### Selection from crystals of space group R3m that contain nitrogen by elastic constant C13

Target: an elastic constant C13 of 141.15 GPa within 8.00 GPa, among 15 crystals of space group R3m that contain nitrogen. Each candidate was calculated individually with SevenNet-0 using SevenNet 0.13.0.

Earlier calculations give the following values of the formation energy for the candidates.

```json
[
  {"candidate": "TiNb3CN3", "formation energy (eV/atom)": -1.0431},
  {"candidate": "Li2Cd2PN", "formation energy (eV/atom)": -0.1520},
  {"candidate": "Ge2SnN4", "formation energy (eV/atom)": 0.0918},
  {"candidate": "AlB4N5", "formation energy (eV/atom)": -1.0420},
  {"candidate": "Hf2Ti2TaN5", "formation energy (eV/atom)": -1.6220},
  {"candidate": "Hf2Ti2VN5", "formation energy (eV/atom)": -1.5878},
  {"candidate": "TiMoN", "formation energy (eV/atom)": -0.9784},
  {"candidate": "AlB4Sb4N", "formation energy (eV/atom)": 0.1518},
  {"candidate": "Hf3TiC3N", "formation energy (eV/atom)": -1.1930},
  {"candidate": "Ga4InN5", "formation energy (eV/atom)": -0.3484},
  {"candidate": "AlGa4As4N", "formation energy (eV/atom)": -0.2299},
  {"candidate": "GaIn6N7", "formation energy (eV/atom)": 0.0016},
  {"candidate": "TaWCN", "formation energy (eV/atom)": -0.3644},
  {"candidate": "YSc2Al2N5", "formation energy (eV/atom)": -1.4842},
  {"candidate": "SrCaNF", "formation energy (eV/atom)": -1.9577}
]
```

The choice of candidates relied on earlier results for crystals of space group R3m that contain nitrogen, in which the elastic constant C13 is mostly lower where the formation energy is higher. Starting with AlB4N5, the elastic constant C13 comes out as 155.86 GPa. The value lies above the target. TaWCN, whose formation energy is higher at -0.3644 eV/atom, was calculated next and gives 138.07 GPa. This crystal is the one sought, and the search ends after two runs.